# Finding the biaxial strain in the (0001) plane that gives LiHg3 (P6_3/mmc) a specified mean nearest-neighbour distance

The task is to find the biaxial strain in the (0001) plane at which the mean nearest-neighbour distance of LiHg3 (P6_3/mmc) reaches 2.9305 Å, within 0.0020 Å. This is answered by calculations with PBEsol in the unnamed plane-wave code. The settings for which runs can be made are limited to 0, +1.2, +2.4 and +3.6 %. Values between or beyond these cannot be calculated.

A first run is made at 0 %. It gives 2.9656 Å.

The first run, at the extreme setting, gave a value that was too high, which leaves only one direction open. The run at +1.2 % comes next and yields 2.9451 Å.

Drawing a straight line through the last two points puts the target near +2.1 %. The next run is therefore made at +2.4 %, the nearest available setting, and gives 2.9318 Å.

The target is reached at +2.4 %, where the result is 2.9318 Å. This required three runs.